For NbN (WC type), the strain along [0001] under uniaxial stress giving a maximum zone-centre phonon frequency without LO shift of 543 cm⁻¹, to within 2 cm⁻¹, was sought through a series of calculations with LDA in the unnamed plane-wave code. The runs were restricted to the following settings: -1, -0.5, 0, +0.5 and +1 %.

A first calculation at -0.5 % yielded 568 cm⁻¹. The result was too high, and by itself it could not show the direction to take. A run at +0.5 % followed and gave 552 cm⁻¹. From the last two runs, a linear estimate placed the target at roughly +1.06 %. The nearest setting available was +1 %, which gave 544 cm⁻¹. This was within the tolerance, and the search ended.